Among 15 crystals that contain sodium, the aim is to find one with a band gap of 2.157 eV, within 0.200 eV, by calculating the band gap with PW91 in GPAW for one candidate after another. The structures used here had been relaxed beforehand with PBE. Already known for each candidate is the mean atomic mass, given in the following table.

```
candidate,structure,mean atomic mass (u)
Na2TaNbO6,C2,41.58
Na2SbH2Cl,Pm,34.20
Na4BrCl3,I4/mmm,34.78
Na2SbH2I,Pm,49.44
Na2MgMn3O8,R-3m,25.94
NaLiTaNbO6,C2,39.98
NaTi2BiO6,P4mm,42.37
NaHClF,R3m,19.61
CsNa2S3,Amm2,45.84
NaGe,Fd-3m,47.81
NaNO3,R-3c,17.00
NaAgAuAs,Amm2,100.69
NaLiNb2O6,R3,31.17
NaLiMg2V2O8,Amm2,22.03
Na2LiC3N3O3,Cm,14.91
```

Earlier results for crystals that contain sodium show that those with a higher mean atomic mass mostly have a smaller band gap, which guides the choice among these candidates. For Na4BrCl3, the first candidate, the result is 4.730 eV. Too high a result calls for a higher mean atomic mass, and Na2SbH2I, with 49.44 u, gives 0.453 eV. On a straight line through the two latest results, the target lies near a mean atomic mass of 43.60 u. Among the remaining candidates, NaTi2BiO6 (42.37 u) is closest and yields 2.450 eV. Next, because the value is too high, comes CsNa2S3, whose mean atomic mass of 45.84 u is higher. Its result is 1.245 eV. The search ends here without a suitable crystal. Its guiding rule, applied to the results obtained so far, points to a mean atomic mass between 42.37 u and 45.84 u, yet no remaining candidate lies in this interval. Closest was NaTi2BiO6, with 2.450 eV.